This search asks at which biaxial strain in the (001) plane the density of HfSn3O8 (C222) reaches 6.75 g/cm³, within 0.01 g/cm³. r2SCAN calculations in VASP 6.6.1 answer it. The data set contains runs at -2.25, -1.5, -0.75 and 0 % only.

At 0 %, the first calculation yields 6.67 g/cm³. The value so far is too low. Since stretching a crystal usually lowers its density, the search moves to -0.75 %, which gives 6.71 g/cm³. A straight line through the last two runs reaches the target at about -1.50 %. The nearest available setting is -1.5 %, which gives 6.75 g/cm³. This lies within the tolerance, so the search stops.